Finding a chosen maximum zone-centre phonon frequency without LO shift among crystals of space group P-6m2

Which of these 13 crystals of space group P-6m2 has a maximum zone-centre phonon frequency without LO shift of 412.07 cm⁻¹, within 30.00 cm⁻¹? The maximum zone-centre phonon frequency without LO shift is calculated with vdW-DF-C09 in SIESTA 5.4.2, one candidate at a time. Here are the candidates together with their mean nearest-neighbour distance, as found in earlier calculations.

```
candidate,mean nearest-neighbour distance (Å)
Al2CuAg,2.631
AlBAsN,1.895
AlN,1.835
YZrHf2,3.131
B2SbN,1.945
BN,1.458
MoSnS4,2.518
In2SeS,2.610
GeSiC2,1.841
ReSnS4,2.505
TaNbN2,2.219
Al2CuPt,2.586
AlBSbN,2.022
```

The choice here is guided by earlier results for crystals of space group P-6m2, where a larger mean nearest-neighbour distance has mostly come with a lower maximum zone-centre phonon frequency without LO shift.

Starting with AlBSbN, the calculation gives 916.26 cm⁻¹.

Since the result is above the target, a crystal with a larger mean nearest-neighbour distance comes next. In2SeS, at 2.610 Å, gives 280.71 cm⁻¹.

A linear estimate based on the last two results gives a mean nearest-neighbour distance of about 2.488 Å. Since ReSnS4 is nearest among those left, at 2.505 Å, it is calculated next and gives 393.93 cm⁻¹.

The result falls within the tolerance, so this crystal is the answer and no more candidates need checking.